A target c-axis product of resistivity and mean free path among crystals of space group I4mm that contain molybdenum

Which of 9 crystals of space group I4mm that contain molybdenum has a c-axis product of resistivity and mean free path of 9.45 ×10⁻¹⁶ Ω m², within 1.00 ×10⁻¹⁶ Ω m²? To find out, we calculate the c-axis product of resistivity and mean free path with PBEsol in the unnamed code for one candidate after another.

Earlier calculations give the volume per atom for every candidate, as shown in the following table.

| candidate | volume per atom (Å³) |
|---|---|
| MoSiGe | 14.0 |
| TaNbMo | 16.7 |
| NbVMo | 15.2 |
| NbMo2CN2 | 10.6 |
| NbWMo | 16.1 |
| Ti2MoCN2 | 9.7 |
| TiTaMo | 16.3 |
| TaNbMoC3 | 10.7 |
| TaWMo | 16.1 |

Among crystals of space group I4mm that contain molybdenum, a larger volume per atom has mostly gone with a smaller c-axis product of resistivity and mean free path in earlier results. We use this to pick the next candidate.

The first candidate is TaNbMoC3, whose c-axis product of resistivity and mean free path comes out at 19.04 ×10⁻¹⁶ Ω m².

The result lies above the target, so the search moves to a larger volume per atom. MoSiGe, at 14.0 Å³, gives 45.43 ×10⁻¹⁶ Ω m².

With MoSiGe the value moved the wrong way, despite its volume per atom. Other factors matter too, and the search goes on. Since the result exceeds the target, the next choice is TaNbMo, whose volume per atom of 16.7 Å³ is larger. It yields 9.15 ×10⁻¹⁶ Ω m².

The search therefore ends with this crystal.